We're looking through 9 crystals that contain oxygen for a minimum direct gap of 3.559 eV, with a tolerance of 0.090 eV. The minimum direct gap of each candidate is calculated with MN15-L in VASP as we go. Before any of these calculations, the crystal structures had been relaxed with r2SCAN, which is another method. The table gives the mean atomic mass for all the candidates, known beforehand.

| candidate | mean atomic mass (u) |
|---|---|
| BaPb3O4 (I4mm) | 102.9 |
| LiNbO3 (R-3) | 29.6 |
| BaGe2PbO6 (Fm-3m) | 58.6 |
| KNbO3 (R-3) | 36.0 |
| La4TeSO4 (Cmmm) | 77.9 |
| ZnGeO3 (R-3) | 37.2 |
| Ba2TaInO6 (Fm-3m) | 66.6 |
| NaNbO3 (R-3) | 32.8 |
| Ba2LaTaO6 (Fm-3m) | 69.1 |

We can lean on earlier results here. For crystals that contain oxygen, a higher mean atomic mass mostly comes with a smaller minimum direct gap.

Our first calculation is for NaNbO3, which comes to 4.798 eV.

The result exceeds the target, and the search turns to a higher mean atomic mass. The choice is BaGe2PbO6, at 58.6 u, which yields 0.689 eV.

Drawing a straight line through these two points, the target falls near a mean atomic mass of 40.6 u. Closest among the remaining crystals is ZnGeO3 (37.2 u), which gives 3.552 eV.

This is the crystal that meets 3.559 eV, and we stop.